**Which of the crystals that contain indium has the wanted Young's modulus**

Which of 10 crystals that contain indium has a Young's modulus of 73.4 GPa, to within 8.0 GPa? I answer it with PBEsol in the unnamed plane-wave code, one candidate after another.

Here is the mean nearest-neighbour distance for each candidate, as known from earlier calculations.

```
candidate           structure  mean nearest-neighbour distance (Å)
GaIn3Sb2As2             P-4m2                                 2.65
AlGaInAs3              C222_1                                 2.49
GaIn3As3P                Amm2                                 2.50
InWO3        cubic perovskite                                 2.14
YSc2In2N5                 P-1                                 2.26
Sc3In2N5                 Immm                                 2.24
ZnInAsTe                  R3m                                 2.53
In5As2P3                 Imm2                                 2.56
Ga2InAsN2                P3m1                                 2.10
InP               zinc blende                                 2.55
```

Earlier results for crystals that contain indium show that those with a larger mean nearest-neighbour distance mostly have a lower Young's modulus, and I use that to guide the choice.

My first calculation is for GaIn3Sb2As2 and gives 59.2 GPa.

The result falls short, so a crystal with a smaller mean nearest-neighbour distance comes next. For In5As2P3 (2.56 Å) I get 77.3 GPa.

It falls within the tolerance, so this crystal is the one, found after two runs.